The task is to identify, among 10 crystals of space group P6_3mc, a crystal whose Debye temperature equals 176.14 K within 20.00 K. Calculations are performed with PET-MAD-S 1.6 in UPET for one candidate at a time. The starting point is the mean nearest-neighbour distance of the candidates, taken from earlier calculations and given in the following table.

| candidate | mean nearest-neighbour distance (Å) |
|---|---|
| TiSiC2 | 1.92 |
| HfSiC2 | 1.96 |
| RbSnAs | 2.97 |
| ZrSiC2 | 1.96 |
| ZnHgS2 | 2.39 |
| Ge3Pb | 2.55 |
| CsSnAs | 3.02 |
| TaGeC2 | 2.03 |
| TaSiC2 | 1.95 |
| TiSi2C3 | 1.90 |

In earlier results for crystals of space group P6_3mc, those with a larger mean nearest-neighbour distance have mostly shown a lower Debye temperature, and the selection of candidates relies on this.

1. The first candidate is ZrSiC2, for which the Debye temperature comes out as 551.65 K.
2. Since the result lies above the target, we turn to a crystal with a larger mean nearest-neighbour distance, namely Ge3Pb at 2.55 Å. It gives 217.99 K.
3. To bring the value down toward the target, a crystal with a larger mean nearest-neighbour distance is chosen next: RbSnAs, at 2.97 Å, which gives 187.59 K.

Since the value falls inside the tolerance, the search ends here with this crystal as the one sought.